Choosing the thickness of a film with (11-20) faces that gives Al2PN (P3m1) a target ionisation energy

The aim is to find the thickness of a film with (11-20) faces at which the ionisation energy of Al2PN (P3m1) reaches 5.44 eV within 0.02 eV. Each run uses revPBE+D3(BJ) in CP2K. The structures were not relaxed with the method used here but with r2SCAN. Only the settings 5.2, 7, 8.7 and 10.5 Å are available for calculation.

Run 1 is at 7 Å and gives 5.35 eV. The result is below the target. A second run at 8.7 Å is needed to find the direction. It gives 5.08 eV.

The last step went the wrong way. The next run is at 5.2 Å, on the other side, and gives 5.44 eV. This is within the tolerance. The search is complete.

The following table gives every run described above, in the order of execution.

| thickness (Å) | ionisation energy (eV) |
|---|---|
| 7 | 5.35 |
| 8.7 | 5.08 |
| 5.2 | 5.44 |